**Identifying a crystal with a given minimum direct gap among crystals that contain phosphorus**

Using mBJ in VASP, we calculate the minimum direct gap of 10 crystals that contain phosphorus one by one until a value of 2.490 eV, within 0.080 eV, is found. All structures used here were relaxed beforehand with r2SCAN.

For all candidates, the mean atomic mass is known in advance, as given in the following table.

```
candidate    structure  mean atomic mass (u)
Ag6AsPS6            R3                    68
B3SbAsP             Cm                    43
In3AsP2           Pmm2                    80
GaAlP2              Cm                    40
Al4Ga2As3P3         Pm                    47
In3SbAsP            Cm                    95
AlP           P4_2/mnm                    29
In4SbAsP2           Pm                    90
Ga3SbAsP            Cm                    73
Al3SbAsP            Cm                    51
```

In crystals that contain phosphorus, as earlier results show, those with a higher mean atomic mass mostly have a smaller minimum direct gap. The search is directed accordingly.

The search begins with In3AsP2. Its minimum direct gap is 1.141 eV. With the result below the target, we continue with B3SbAsP, whose mean atomic mass is lower at 43 u. It gives 1.465 eV. Because this is too low, the search moves to AlP, a crystal with a lower mean atomic mass of 29 u. Its result is 2.608 eV. Because this is too high, the search moves to GaAlP2, a crystal with a higher mean atomic mass of 40 u. Its result is 2.513 eV. The search thus ends with this crystal, which meets the target within the tolerance.